Target: a density of states near the Fermi level of 0.282 states/eV per atom, within 0.020 states/eV per atom. Candidates: 10 crystals of space group C222 that contain silicon. Each is calculated in turn with PBEsol, using VASP 6.6.1. From earlier calculations, the candidates have the following mean nearest-neighbour distances:

```
candidate    mean nearest-neighbour distance (Å)
HfNb2Si6                                    2.59
Nb3Si4As2                                   2.57
AlSi2Se6                                    2.29
Ti2MoSi6                                    2.53
Hf2CoNi3Si4                                 2.36
Pd2SiGe                                     2.49
TiNb2Si6                                    2.56
Si5Pb3                                      2.62
Ta3Si2Ge4                                   2.60
AlSi2O6                                     1.63
```

Since earlier results for crystals of space group C222 that contain silicon mostly pair a larger mean nearest-neighbour distance with a lower density of states near the Fermi level, the search is guided by the mean nearest-neighbour distance. HfNb2Si6 is calculated first and gives 0.229 states/eV per atom. Too low, so next a crystal with a smaller mean nearest-neighbour distance: Pd2SiGe, at 2.49 Å. It gives 0.363 states/eV per atom. The last two results give a linear estimate of about 2.55 Å for the mean nearest-neighbour distance. Among the rest, TiNb2Si6 (2.56 Å) is nearest. It gives 0.253 states/eV per atom. Drawing a straight line through the last two results gives a mean nearest-neighbour distance of about 2.54 Å. The closest remaining crystal is Ti2MoSi6, at 2.53 Å, with 0.290 states/eV per atom. The search is over: this is the crystal sought. Total: four runs.